There are 12 crystals that contain iron to choose from. The target is a density of 7.3 g/cm³, with a tolerance of 0.2 g/cm³. The candidates are calculated one after another with SevenNet-l3i5 in SevenNet 0.13.0.

The mean atomic mass is already known for every candidate. It is listed in the table below.

<table>
<tr><th>candidate</th><th>structure</th><th>mean atomic mass (u)</th></tr>
<tr><td>FePb</td><td>P2_13</td><td>132</td></tr>
<tr><td>Fe3Se2S</td><td>P-3m1</td><td>60</td></tr>
<tr><td>Sc2Fe17C3</td><td>R-3m</td><td>49</td></tr>
<tr><td>ZrFeCo</td><td>Imma</td><td>69</td></tr>
<tr><td>LiFe6Ge3Sn</td><td>R3m</td><td>62</td></tr>
<tr><td>Nb6Fe7</td><td>R-3m</td><td>73</td></tr>
<tr><td>Fe5B2</td><td>C2/c</td><td>43</td></tr>
<tr><td>MnCr4FeB4</td><td>P4/m</td><td>36</td></tr>
<tr><td>CaFeH3</td><td>cubic perovskite</td><td>20</td></tr>
<tr><td>FeCo2Ge</td><td>Heusler</td><td>62</td></tr>
<tr><td>TaFePb4O8</td><td>Cmmm</td><td>85</td></tr>
<tr><td>MnFe2Ni5Pt4</td><td>Pmmm</td><td>103</td></tr>
</table>

We use a trend to guide the search. For crystals that contain iron, earlier results link a higher mean atomic mass to a higher density in most cases. For the first run, I chose Nb6Fe7. Its calculated density is 8.5 g/cm³. Since the value is too high, the search moves to a lower mean atomic mass. The next candidate is Fe3Se2S, with 60 u. It gives 6.9 g/cm³. This result is too low. So the next candidate should have a higher mean atomic mass. I chose LiFe6Ge3Sn, with a mean atomic mass of 62 u. It gives 7.5 g/cm³. This crystal meets the target. No further candidates need to be checked.